Tuning the minimum direct gap of AlN (wurtzite) by adjusting the pressure

The question is simple: for which pressure does the minimum direct gap of AlN (wurtzite) come to 4.421 eV, within a margin of 0.030 eV? Calculations with LDA in FLEUR MaX-R8.1 supply the answer. The crystal structures had already been relaxed with PBEsol before these calculations were made. The calculations can only be run at a fixed set of settings, however: 0, 2, 4 and 8 GPa.

The first run, at 8 GPa, gives 4.515 eV. The search began at an extreme setting, and the result came out too high. That leaves settings on one side only. Trying 2 GPa next gives 4.287 eV. The linear estimate from the two latest runs is about 5.5 GPa. Running at 4 GPa, the nearest possible setting, gives 4.365 eV. No available setting hits the target. The neighbouring settings 4 GPa and 8 GPa bracket 4.421 eV, yet both miss it by more than the tolerance allows. The nearest result comes from 4 GPa, with 4.365 eV. Interpolating linearly between them puts the target at roughly 5.5 GPa.